Using r2SCAN in GPAW, we search for the share of Ru replaced by Mo that gives RuGe (P2_13) a lattice parameter a of 4.970 Å, within 0.006 Å. The choice is limited to 0, 25, 50, 75 and 100 %, because runs were possible only at these settings.

The first run, at 0 %, gives 4.854 Å. With the first run at the limit of the range and its value too low, only the settings on the far side were left to try. 50 % came next and gave 4.909 Å. Going in the same direction, the next run is at 75 %, since the last step was not large enough. The result is 4.940 Å. A linear estimate based on the last two runs points to about 99 %. We therefore run at 100 %, the closest available setting, and obtain 4.969 Å. The difference from the target is within the tolerance, and the search was complete after four runs.